# Data on MoB (I4_1/amd): strain along [001] under uniaxial stress and the resulting volume per atom

The question is which strain along [001] under uniaxial stress gives MoB (I4_1/amd) a volume per atom of 10.467 Å³, within 0.007 Å³. It is answered by calculations with PET-OMat-S, carried out in UPET. Calculations are available only at the following settings: 0, +1, +2 and +3 %.

A first calculation at +3 % gives 10.510 Å³. It is known that stretching a crystal usually gives it more volume. With the current value too high, the next run therefore uses +1 % and returns 10.421 Å³. A linear estimate from the last two runs puts the target at about +2.0 %. The closest setting available is +2 %, and it gives 10.466 Å³. As this falls within the tolerance, the search is complete.